## Density of Ti3Al2Co2 (C2/m) and the biaxial strain in the (001) plane required for a given value

The task is to find the biaxial strain in the (001) plane at which Ti3Al2Co2 (C2/m) has a density of 5.37 g/cm³, to within 0.01 g/cm³. The answer is sought through PBEsol calculations in Quantum ESPRESSO. The settings open to calculation are restricted to -1.5, -0.75, 0, +0.75 and +1.5 %.

The initial run is made at 0 % and gives 5.45 g/cm³.

The last value was too high, and stretching a crystal usually lowers its density. Accordingly, +0.75 % is tried next and yields 5.41 g/cm³.

The straight line through the two most recent results meets the target at about +1.50 %. The nearest possible setting is +1.5 %, and it gives 5.37 g/cm³.

This falls within the tolerance of the target, so the search ends.